# The band gap across crystals of four elements: finding a match

We search 9 crystals of four elements for a band gap of 2.837 eV, allowing a deviation of 0.100 eV. The calculations, one candidate at a time, use PBE in CP2K 2026.2.

Earlier calculations already give the formation energy for each candidate, as listed in the following table.

```
candidate,formation energy (eV/atom)
Ta2Nb2CN3 (C2/m),-1.0765
InFeBi2O6 (R3),-1.1585
MgZnPbN2 (P2/c),0.0979
Ga2In4Sb3P3 (P3m1),-0.1779
BaMgCl2F2 (R-3m),-2.4647
Sr2PtSeO6 (C2/m),-1.5054
MgZnSiSe4 (C2/m),-0.4991
AuSnTeSe (R3m),-0.1722
SrZr2SnO6 (P4/mmm),-2.7906
```

Earlier results for crystals of four elements show that those with a higher formation energy mostly have a smaller band gap, and we use this to guide the choice of candidates.

1. We start with InFeBi2O6, whose band gap comes out as 1.058 eV.
2. That falls short of the target, so we move to SrZr2SnO6, which has a lower formation energy of -2.7906 eV/atom. The calculation gives 2.780 eV.

That makes this crystal the one sought, and no further candidates need to be checked.